This search aims to find which of 13 crystals of space group Imm2 that contain nitrogen reaches a band gap of 3.80 eV, to within 0.10 eV. The calculations use HSE06 in VASP, one crystal after another. Before these calculations, the crystal structures had been relaxed with a different method, r2SCAN. Each candidate comes with a known mean atomic mass, collected in the table below.

```
candidate   mean atomic mass (u)
Y2ScAlInN5                  43.5
YAlGaN3                     37.9
AlB2N3                      15.1
P3N5                        20.4
B3P2N                       18.1
MgZnW2N4                    64.2
LuScAlN3                    48.2
AlGa2N3                     34.7
YScInN3                     48.5
In3As2N                     84.7
Ga5P4N                      48.7
YSc2In2N5                   47.8
Al2Ga3N5                    33.3
```

Among crystals of space group Imm2 that contain nitrogen, the mean atomic mass and the band gap tend to move in opposite directions in earlier results, so a higher mean atomic mass points to a smaller band gap. This helps decide where to look. For MgZnW2N4, the first crystal tried, the result is 1.22 eV. The value lies below the target. A lower mean atomic mass is needed, and Al2Ga3N5, with 33.3 u, gives 3.77 eV. With that, the target of 3.80 eV is met within the tolerance, and the search has found its crystal after two runs.